**Adjusting share of Ga replaced by Al to set the formation energy of Ga3InO6 (R3)**

Target: a formation energy of -1.881 eV/atom (tolerance 0.040 eV/atom) for Ga3InO6 (R3), adjusted through the share of Ga replaced by Al. Method: PBEsol, VASP 6.6.1. Calculations are available only at 0, 33.3, 66.7 and 100 %.

The initial calculation at 33.3 % yields -2.149 eV/atom. This is below the target. A single run does not show which direction to take, so a second run was made at 100 %, giving -2.727 eV/atom. A straight line through the last two runs reaches the target at about 2 %. The nearest available setting is 0 %, which gives -1.862 eV/atom. The deviation from the target of -1.881 eV/atom is within the tolerance, and the search ends after three runs.